Pressure as a control parameter for the change in volume per atom of Ag (bcc)

The question addressed here is the pressure needed for the change in volume per atom of Ag (bcc) to reach −6.6 % within 0.3 %. It is answered by r2SCAN-L calculations run in VASP 6.6.1. Calculations are available only at 2.5, 5, 7.5 and 10 GPa.

The initial run is made at 5 GPa and gives −4.7 %.

The result lies above the target. To find out which way to move, a second run is made at 10 GPa, giving −8.4 %.

A straight line through the previous two results crosses the target at about 7.6 GPa. Taking the nearest available setting, 7.5 GPa, yields −6.8 %.

The value falls within the tolerance, which ends the search after three runs.